## Searching films with (10-11) faces for a target ionisation energy

We are looking for a crystal among 11 films with (10-11) faces whose ionisation energy is 6.44 eV, give or take 0.10 eV. Each candidate is calculated separately with PBEsol in Quantum ESPRESSO.

Here are the band gaps of the candidates, all from earlier calculations.

```
candidate,crystal structure,film,band gap (eV)
SrCd2As2(10-11),P-3m1,3.4 Å,0.766
TeSe2(10-11),–,"10 Å, Se at the surface",0.212
C(10-11),R-3,"7.1 Å, H-capped",3.048
TiO2(10-11),P6_222,3.9 Å,2.716
B6As(10-11),R-3m,9.7 Å,0.168
SrSb2O6(10-11),P-31m,14.0 Å,2.223
MgGeO3(10-11),R-3,8.2 Å,2.336
GaSiO3(10-11),P-31m,10.1 Å,3.215
NaNbO3(10-11),R-3,17.7 Å,3.866
La2O3(10-11),P-3m1,11.8 Å,1.003
GaInO3(10-11),R-3,8.6 Å,1.262
```

Earlier results for films with (10-11) faces show that those with a larger band gap mostly have a higher ionisation energy. We use this to guide the choice. For SrSb2O6(10-11), the first crystal we try, the result is 6.85 eV. We are above the target. The next crystal, GaInO3(10-11), has a smaller band gap (1.262 eV) and gives 6.49 eV. That matches the target within the tolerance, and the search ends with this crystal.